Among 12 crystals that contain aluminium, we look for an effective hole mass of 0.09 mₑ, within 0.02 mₑ, and run r2SCAN in the unnamed code on one candidate at a time. Each candidate already has a calculated band gap, shown in the table.

| candidate | band gap (eV) |
|---|---|
| Al2InAs2P (I-4m2) | 1.7 |
| AlGa2InSb4 (Amm2) | 0.4 |
| Y2Sc3AlN6 (C2/m) | 0.6 |
| Zn2AlAgTe4 (I-42m) | 1.6 |
| Al5Sb4As (R3m) | 0.8 |
| Al2SbAs (P-4m2) | 1.1 |
| LaAl2BiO6 (P-3m1) | 2.6 |
| Al7Sb4As3 (Cm) | 1.2 |
| Al3Ga2InAs5P (Cm) | 1.2 |
| AlGa5As6 (R3) | 1.1 |
| Al2In2S5O (C2) | 1.2 |
| AlGa2In3P6 (Cm) | 1.5 |

Earlier results for crystals that contain aluminium show that those with a larger band gap mostly have a larger effective hole mass. This guides the choice of candidates.

Al2SbAs comes first and gives 0.22 mₑ.

Too high. The next candidate, Al5Sb4As, has a smaller band gap (0.8 eV) and yields 0.22 mₑ.

Since the value lies above the target, we choose a smaller band gap and calculate Y2Sc3AlN6 (0.6 eV), which gives 0.41 mₑ.

The result for Y2Sc3AlN6 moves away from the target, against the rule of thumb, so the band gap is not all that counts. The search goes on. Since the value lies above the target, we choose a smaller band gap and calculate AlGa2InSb4 (0.4 eV), which gives 0.08 mₑ.

This crystal is the one the search looks for, so it ends here.